### Finding the biaxial strain in its plane that gives MoSe2 (single layer) the wanted mean nearest-neighbour distance

Target for MoSe2 (single layer): a mean nearest-neighbour distance of 2.556 Å, within 0.001 Å. I change the biaxial strain in its plane and calculate each setting with PBE in GPAW. I can only run the calculations at -1.5, 0, +1.5 and +3 %.

Starting at 0 %, I get 2.548 Å. The current value is too low, and stretching a crystal usually moves its atoms apart. That points me to +1.5 %, which came out at 2.556 Å. That matches 2.556 Å within tolerance. Done.